Among 17 crystals of two elements, I looked for one with a maximum zone-centre phonon frequency without LO shift of 214.30 cm⁻¹ within 30.00 cm⁻¹, calculating the maximum zone-centre phonon frequency without LO shift with r2SCAN in GPAW for one candidate at a time.

From earlier calculations, I compiled the mean nearest-neighbour distance of all candidates, as listed below.

| candidate | mean nearest-neighbour distance (Å) |
|---|---|
| HfB2 (P6/mmm) | 2.046 |
| GeTe (R3m) | 2.811 |
| TiGa (P4/nmm) | 2.816 |
| BP (wurtzite) | 1.960 |
| LiPb (CsCl type) | 3.071 |
| AlSb (zinc blende) | 2.672 |
| CdTe (rock salt) | 3.035 |
| SiGe (NiAs type) | 2.614 |
| LaB6 (Pm-3m) | 1.860 |
| CaSe (rock salt) | 2.971 |
| InSb (zinc blende) | 2.833 |
| ZrHf (WC type) | 3.157 |
| CaRh2 (cubic Laves) | 2.816 |
| In2Ge (antifluorite) | 2.949 |
| NbMo (CsCl type) | 2.789 |
| PbTe (NiAs type) | 3.282 |
| Al2Pt (antifluorite) | 2.561 |

The choice of candidates was guided by earlier results for crystals of two elements, in which a larger mean nearest-neighbour distance was mostly accompanied by a lower maximum zone-centre phonon frequency without LO shift.

The search opened with ZrHf, which yielded 120.60 cm⁻¹. That is too low. Moving to a smaller mean nearest-neighbour distance, I calculated CdTe, whose mean nearest-neighbour distance is 3.035 Å, and found 71.06 cm⁻¹. The result for CdTe moved away from the target, contrary to the rule of thumb, so the mean nearest-neighbour distance is evidently not all that matters. I continued the search nonetheless. Since the result is below the target, the next candidate was InSb, with a smaller mean nearest-neighbour distance of 2.833 Å. This gave 174.75 cm⁻¹. Drawing a straight line through the two most recent points, I expect the target at a mean nearest-neighbour distance of roughly 2.756 Å. I therefore calculated NbMo, whose mean nearest-neighbour distance of 2.789 Å is the closest left, and obtained 253.92 cm⁻¹. That is too high. Moving to a larger mean nearest-neighbour distance, I calculated TiGa, whose mean nearest-neighbour distance is 2.816 Å, and found 226.83 cm⁻¹. This matches the target of 214.30 cm⁻¹ within the tolerance, so the search ended here after five runs.